Here is our question. At which share of Te replaced by Se does the density of CdTe (zinc blende) reach 5.50 g/cm³, within 0.01 g/cm³? We answer it with PET-MAD-S 1.6 calculations in UPET. Only the following settings can be chosen for a run: 0, 25, 50, 75 and 100 %.

At 50 %, the first calculation yields 5.60 g/cm³.

We are too high. A single run cannot show the right direction. The second run, at 100 %, gives 5.51 g/cm³.

That is what we wanted. The target of 5.50 g/cm³ is reached within the tolerance, and the search ends after two runs.